Tuning the volume per atom of CdTe (zinc blende) by strain along [111] under uniaxial stress

At what strain along [111] under uniaxial stress does CdTe (zinc blende) have a volume per atom of 34.23 Å³, within 0.03 Å³? Calculations with Stillinger-Weber in LAMMPS answer this. The data cover the settings -3, -2, -1 and 0 % and no others.

The first run, at 0 %, gives 34.43 Å³. At this point the value is too high. From physics, stretching a crystal usually gives it more volume, so -2 % comes next, with a result of 34.08 Å³. On a straight line through the previous two results the target falls at about -1.1 %. Running at -1 %, the nearest setting, gives 34.25 Å³. The search is complete after three runs, since the result lies within the tolerance.